We have 11 crystals of four elements. We want one with an effective hole mass of 1.917 mₑ, give or take 0.090 mₑ. Each candidate is calculated in turn, using PBE in the unnamed code. The table below lists the band gap for each candidate. These values come from earlier calculations.

| candidate | band gap (eV) |
|---|---|
| HfZnFe2O6 (R3) | 0.817 |
| Zn2CdHgS4 (P3m1) | 0.682 |
| ScTlTeSe (R3m) | 0.463 |
| Si2GeSn3C6 (Cm) | 1.076 |
| ScNbPb2O6 (Amm2) | 2.868 |
| MgHfSi2O7 (C2) | 4.856 |
| NaZr2BiO6 (Amm2) | 3.268 |
| Si2GeSnO8 (C2) | 3.339 |
| CsLuTi2O6 (Amm2) | 2.808 |
| YScAl2O6 (P-3m1) | 3.837 |
| ZnCdSeS (Pmm2) | 0.888 |

We can use a trend seen in crystals of four elements. Those with a larger band gap mostly have a larger effective hole mass.

Candidate one is Si2GeSnO8, with a result of 3.720 mₑ.

Since the value exceeds the target, the next candidate should have a smaller band gap. This is ZnCdSeS, at 0.888 eV, which yields 0.244 mₑ.

With the result below the target, the search moved to NaZr2BiO6, whose band gap is larger at 3.268 eV, and obtained 1.889 mₑ.

This crystal meets the target, 1.917 mₑ, and we stop after three runs.